# Pressure required for a target density in ZrHfV2Si4 (Pmm2)

To find at which pressure the density of ZrHfV2Si4 (Pmm2) comes to 6.83 g/cm³, within 0.02 g/cm³, we ran calculations with r2SCAN in VASP. Only the settings 0, 2.5, 5 and 10 GPa can be used for the calculations.

Starting at 0 GPa, the calculation gives 6.43 g/cm³. The value so far is too low. Since pressure raises the density, the next run moves to 2.5 GPa, which gives 6.54 g/cm³. A linear estimate from the last two runs puts the target at about 9.1 GPa. We run the nearest available setting, 10 GPa, and get 6.83 g/cm³. This meets the tolerance, and no further runs are needed.

All of the runs described above appear in the table below, listed in order of execution.

| pressure (GPa) | density (g/cm³) |
|---|---|
| 0 | 6.43 |
| 2.5 | 6.54 |
| 10 | 6.83 |